**Locating the biaxial strain in the (001) plane at which TiVGe4 (F222) attains a target volume per atom**

We determine the biaxial strain in the (001) plane at which the volume per atom of TiVGe4 (F222) reaches 15.300 Å³ to within 0.030 Å³, using r2SCAN calculations in VASP. No settings other than 0, +0.8, +1.6 and +2.4 % were included in the calculations.

An initial run at 0 % yields 15.115 Å³. The result to date is too low. It is established that stretching a crystal usually gives it more volume, so the search continues with +1.6 %, for which a value of 15.489 Å³ is obtained.

From a linear estimate through the last two points, the target should lie at roughly +0.79 %. At +0.8 %, the closest available setting, we obtain 15.300 Å³. This value meets the target within the tolerance, and no further calculations are required.